At what biaxial strain in the (100) plane does TiRuO4 (Cmmm) reach a density of 5.74 g/cm³, to within 0.03 g/cm³? Calculations with PBE in the unnamed code answer this. The runs are restricted to -3, -1.5, 0, +1.5 and +3 %. No other settings can be used.

We start at -1.5 %, which gives 5.60 g/cm³. The current value is too low. It is known that stretching a crystal usually lowers its density, so -3 % is the sensible next step. The run at -3 % gives 5.75 g/cm³. That is close enough to the target of 5.74 g/cm³, and the search stops after two runs. By interpolation between the runs, exactly 5.74 g/cm³ would fall at about -2.90 %.